## Films with (001) faces that contain phosphorus screened for a target electron affinity

This search covers 10 films with (001) faces that contain phosphorus. The goal is an electron affinity of 3.23 eV, within 0.06 eV. Candidates are calculated one at a time with HSE06@PBE in GPAW. The atomic positions and cells had already been relaxed with PBEsol.

Previous calculations provide the band gap for all candidates. They are listed in the following table.

```
candidate      crystal structure                     film  band gap (eV)
Na3PS3O(001)                   –   14 Å, O at the surface            3.3
Pb2P2S7(001)                  C2                   14.6 Å            2.6
Ga2AsP(001)                 C2/m                    6.7 Å            1.2
RuP4(001)                    P-1                   18.6 Å            1.1
Hg2P3Cl(001)                C2/c                   11.2 Å            0.6
Na3PS4(001)                I-43m                   17.3 Å            3.5
BiPO4(001)                  Cmcm                   14.4 Å            5.3
ZnP2(001)               P4_12_12                    4.6 Å            2.3
Na3PTeS3(001)                  –  14 Å, Te at the surface            2.6
Na3PSeS3(001)                  –  14 Å, Se at the surface            3.2
```

For films with (001) faces that contain phosphorus, earlier results link two properties. A larger band gap mostly comes with a smaller electron affinity. We pick candidates with this in mind.

RuP4(001) is calculated first. Its electron affinity is 4.37 eV.

Too high. We move to a larger band gap and choose Na3PS3O(001) (3.3 eV). The result is 2.25 eV.

A straight line through the last two results puts the target at a band gap of about 2.3 eV. Of the remaining candidates, ZnP2(001) comes nearest, with 2.3 eV. It gives 3.23 eV.

The tolerance is met. We have found the crystal we were looking for.